This search looks among 10 crystals of four elements for one whose maximum zone-centre phonon frequency without LO shift equals 713 cm⁻¹, within 20 cm⁻¹. Candidates are calculated one after the other with PET-OMat-S in UPET. Earlier calculations provide the mean nearest-neighbour distance for every candidate, as shown in the following table.

| candidate | structure | mean nearest-neighbour distance (Å) |
|---|---|---|
| Al3Ga3BiAs5 | P3m1 | 2.51 |
| NbVIr2O8 | Cmm2 | 1.98 |
| ZrHf2MoN4 | P4mm | 2.19 |
| HfTaCrN3 | P3m1 | 2.15 |
| NiCuRuMo | F-43m | 2.58 |
| Al5Ga5C6N2 | P3m1 | 1.96 |
| AlNiCuPt | F-43m | 2.57 |
| K2TiMoO6 | P4/mmm | 2.10 |
| CsTlICl | P4mm | 3.27 |
| Co3PdSi3Ge | R3 | 2.36 |

In earlier results for crystals of four elements, the maximum zone-centre phonon frequency without LO shift mostly falls as the mean nearest-neighbour distance rises, so that a larger mean nearest-neighbour distance goes with a lower maximum zone-centre phonon frequency without LO shift. The candidates are chosen accordingly.

The first calculation is for Co3PdSi3Ge. Its maximum zone-centre phonon frequency without LO shift comes out as 382 cm⁻¹. The last result falls short of the target, so Al5Ga5C6N2 is calculated next, with a smaller mean nearest-neighbour distance of 1.96 Å. It gives 790 cm⁻¹. Since the value is too high, a candidate with a larger mean nearest-neighbour distance is chosen next. This is K2TiMoO6, whose mean nearest-neighbour distance is 2.10 Å, and its result is 714 cm⁻¹. This value matches 713 cm⁻¹ within the tolerance, so this crystal is the one that was looked for.